The aim is to find the strain along [001] under uniaxial stress that brings the band gap of TiO2 (I4_1/amd) to 1.91 eV, with a tolerance of 0.01 eV. Runs were done with rev-vdW-DF2 in CP2K. Runs can only be performed at the following settings: -2.4, -1.2, 0, +1.2 and +2.4 %.

At 0 %, a value of 2.00 eV is obtained. Too high a value is obtained. To find the direction, a further run was made at +2.4 %, with a result of 2.11 eV. A straight line through the last two runs reaches the target at about −2.0 %. The nearest available setting is −2.4 %, which gives 1.91 eV. That lies within the tolerance, and no further runs were needed.